The question considered here is which pressure brings the Fermi velocity of HfN (rock salt) to 10.78 ×10⁵ m/s, to within 0.03 ×10⁵ m/s. It is answered by calculations in Quantum ESPRESSO with PBE. Runs were possible at 0, 5, 10 and 20 GPa only, and the discussion below is confined to these settings.

Beginning at 10 GPa, the first run returns 10.93 ×10⁵ m/s. The value lies above the target. To establish the direction of the dependence, the calculation is repeated at 0 GPa, where the result is 10.58 ×10⁵ m/s. The straight line defined by the last two results crosses the target at roughly 5.7 GPa. The run at 5 GPa, the nearest setting, gives 10.76 ×10⁵ m/s. As this value is within the tolerance of the target, the search is concluded, having required three runs in total.